# Locating a target band gap among crystals that contain gallium

Which of 10 crystals that contain gallium reaches a band gap of 2.67 eV, within 0.08 eV? Each candidate is calculated in turn with optB88-vdW in SIESTA. The calculations start from structures relaxed earlier with PBEsol.

For all candidates, the mean atomic mass is known in advance:

| candidate | mean atomic mass (u) |
|---|---|
| Y2ScAl2GaN6 (C2) | 35.9 |
| AlGa2InO6 (Cm) | 37.7 |
| AlGa2N3 (P6_3mc) | 34.7 |
| Ga4In4Bi4SbAs3 (R3m) | 120.0 |
| Al3Ga3Sb2As4 (P3m1) | 69.4 |
| Al3GaIn2P6 (P-4m2) | 47.2 |
| Ga2InN3 (P3m1) | 49.4 |
| GaIn2P3 (P3m1) | 65.4 |
| Al3Ga2InAs2P4 (P1) | 50.7 |
| AlGa2InSe6 (R3) | 75.5 |

In crystals that contain gallium, as earlier results show, the band gap mostly falls as the mean atomic mass rises, being smaller where the mean atomic mass is higher, and the choice follows this.

The search starts with Ga2InN3, which gives 0.59 eV. This result is too low, so a crystal with a lower mean atomic mass is taken next: Y2ScAl2GaN6, with a mean atomic mass of 35.9 u. It gives 1.10 eV. Since the result is too low, AlGa2N3 is taken next, with its lower mean atomic mass of 34.7 u. It gives 2.63 eV. With 2.63 eV, AlGa2N3 meets the target of 2.67 eV after three runs.